## Biaxial strain in the (10-10) plane needed for a chosen density in InN (wurtzite)

For InN (wurtzite), we look for the biaxial strain in the (10-10) plane that brings the density to 6.588 g/cm³, to within 0.009 g/cm³, using PET-OMat-S calculations in UPET 0.3.1. Runs can be done only at -0.75, 0, +0.75 and +1.5 %, and at no other settings.

Run one is at 0 % and comes out at 6.649 g/cm³. +0.75 % comes next, because the value is too high and stretching a crystal usually lowers its density. This run gives 6.590 g/cm³. This result is within tolerance, and the search is done.